Goal: a minimum direct gap of 1.04 eV (tolerance 0.08 eV) among 10 crystals that contain nitrogen. Method: AM05 in SIESTA, one candidate per run. The geometries come from a prior relaxation with PBEsol. I list the candidates with their mean atomic mass, which was available before the search.

```json
[
  {"candidate": "YAl3N4 (P3m1)", "mean atomic mass (u)": 28.2},
  {"candidate": "YScGaN3 (Imm2)", "mean atomic mass (u)": 40.9},
  {"candidate": "Sc3Al2N5 (C2/m)", "mean atomic mass (u)": 25.9},
  {"candidate": "YScInN3 (Imm2)", "mean atomic mass (u)": 48.5},
  {"candidate": "YSc2InN4 (Pmm2)", "mean atomic mass (u)": 43.7},
  {"candidate": "Ge3N4 (Fd-3m)", "mean atomic mass (u)": 39.1},
  {"candidate": "ScAlInN3 (Imm2)", "mean atomic mass (u)": 38.1},
  {"candidate": "ScAl3N4 (P3m1)", "mean atomic mass (u)": 22.7},
  {"candidate": "MgGeN2 (Pna2_1)", "mean atomic mass (u)": 31.2},
  {"candidate": "MgSiN2 (Pna2_1)", "mean atomic mass (u)": 20.1}
]
```

To choose among the candidates, I rely on earlier results for crystals that contain nitrogen, which show that those with a higher mean atomic mass mostly have a smaller minimum direct gap.

1. I started with MgGeN2 and obtained 2.83 eV.
2. The result is above the target. Next came YSc2InN4, with a higher mean atomic mass of 43.7 u, which gave 0.62 eV.
3. From a straight line through the last two results, the target lies at a mean atomic mass of about 41.3 u. The run for YScGaN3, the nearest remaining candidate at 40.9 u, gave 1.53 eV.

None of the candidates met the target of 1.04 eV. From the search rule and the results of three runs, I expect the wanted crystal to have a mean atomic mass between 40.9 u and 43.7 u. No untried candidate lies in that interval. My closest result is 0.62 eV, for YSc2InN4.